Sought: one of 14 crystals of three elements with a minimum direct gap of 4.197 eV, within 0.100 eV. Candidates are calculated one at a time with LDA in SIESTA. Structures were relaxed beforehand with PBE.

Each candidate is listed with its known mean atomic mass:

| candidate | mean atomic mass (u) |
|---|---|
| Sc2HgS4 (P-42m) | 59.82 |
| TiGeO4 (Cmmm) | 30.75 |
| Ga5As4P (R3m) | 67.93 |
| Cd5SeS4 (R3m) | 76.93 |
| Mg3Al2N4 (C2/c) | 20.32 |
| SiGeO4 (Cmmm) | 27.45 |
| ZrHfO4 (P-4m2) | 55.62 |
| ZnGa2O4 (spinel) | 38.40 |
| CaCN2 (R-3m) | 20.03 |
| Li3PS4 (I-42m) | 22.50 |
| TiSO5 (Pnma) | 22.85 |
| HfGeO4 (P-4m2) | 52.52 |
| Sc3InN4 (Pmmm) | 38.21 |
| HfSi2C3 (P3m1) | 45.12 |

Among crystals of three elements, those with a higher mean atomic mass have mostly had a smaller minimum direct gap in earlier results, and the search uses this.

Starting with Mg3Al2N4 gives a minimum direct gap of 2.779 eV.

The value falls short of the target, so the next candidate has a lower mean atomic mass. CaCN2, at 20.03 u, gives 4.217 eV.

The result is within the tolerance. This crystal is the one sought, found after two runs.